Here the question was which of 8 crystals that contain germanium reaches an effective hole mass of 1.7 mₑ, to within 0.1 mₑ. The candidates were done one after another with vdW-DF-cx in VASP. For the crystal structures, a relaxation with another method, PBE, was done first.

From earlier calculations, the band gap of each candidate is already known:

| candidate | band gap (eV) |
|---|---|
| HfSi2Ge2Sn3O16 (Pmm2) | 1.5 |
| Mg2GeSnO6 (R3) | 3.0 |
| Hf3Si2Ge2SnO16 (Pmm2) | 1.6 |
| Si2Ge (Cm) | 0.4 |
| Mg2SiGeO6 (R3) | 4.5 |
| Si9Ge (I-4m2) | 0.5 |
| MgGeO2 (C2/m) | 2.4 |
| Mg2TiGeO6 (R3) | 3.1 |

Earlier results for crystals that contain germanium show that those with a larger band gap mostly have a larger effective hole mass. That gives a sensible way to choose which candidate to try.

The search begins with Si9Ge. Its effective hole mass is 0.2 mₑ. That is too low, so the next candidate should have a larger band gap: Mg2TiGeO6, with a band gap of 3.1 eV. It gives 1.6 mₑ. This is close enough to the target of 1.7 mₑ, so the search ends here, after two runs.